At which biaxial strain in the (001) plane does the density of AlGaB4N6 (Pm) reach 4.17 g/cm³, within 0.01 g/cm³? Calculations with CHGNet 0.3.0 in the chgnet package answer this. Calculations are available only at the following settings: -3, -2, -1 and 0 %.

The search begins at −3 %, where the result is 4.29 g/cm³. The value so far is too high. Since stretching a crystal usually lowers its density, the next setting should lie on the side this indicates, so we try −2 %. It gives 4.23 g/cm³. From a straight line through the two most recent results, the target lies at about −1.0 %. So the next run is at −1 %, the nearest available setting. It gives 4.17 g/cm³. With this, the target of 4.17 g/cm³ is met within the tolerance, and the search is complete.